Out of 13 films with (100) faces, which one has an electron affinity of 4.268 eV (within 0.100 eV)? To find out, we calculated the electron affinity for the candidates one after the other, using PBE in VASP.

For each candidate, the band gap is known from previous calculations:

| candidate | crystal structure | film | band gap (eV) |
|---|---|---|---|
| GaAlAs2(100) | Pmn2_1 | 4.1 Å | 1.91 |
| CuAgAs2S2(100) | Pmn2_1 | 3.9 Å | 0.36 |
| Sc5InN6(100) | C2/m | 20.5 Å | 0.24 |
| AlIn2AsP2(100) | Imm2 | 6.2 Å | 0.70 |
| KMgAs(100) | P4/nmm | 9.2 Å | 0.90 |
| Ta2O5(100) | Cmmm | 9.7 Å | 2.24 |
| Rb2SnO2(100) | P2_12_12_1 | 11.8 Å | 1.94 |
| Na3Ag2Cl5(100) | C2/m | 5.7 Å | 2.34 |
| Zn4CdS5(100) | I-4m2 | 3.9 Å | 2.43 |
| GaInAs2(100) | C2 | 14.8 Å | 0.54 |
| Ga5Sb4As(100) | I-4m2 | 4.3 Å | 0.69 |
| K4I2O(100) | I4/mmm | 10.7 Å | 1.25 |
| InTe(100) | I4/mcm | 12.9 Å | 0.38 |

To pick candidates, we used a trend from earlier results for films with (100) faces. There, a larger band gap mostly comes with a smaller electron affinity. For Ga5Sb4As(100), our first candidate, we get an electron affinity of 4.109 eV. The value is below the target, so we picked GaInAs2(100), which has a smaller band gap (0.54 eV). Its result is 4.327 eV. So this is the crystal we were looking for.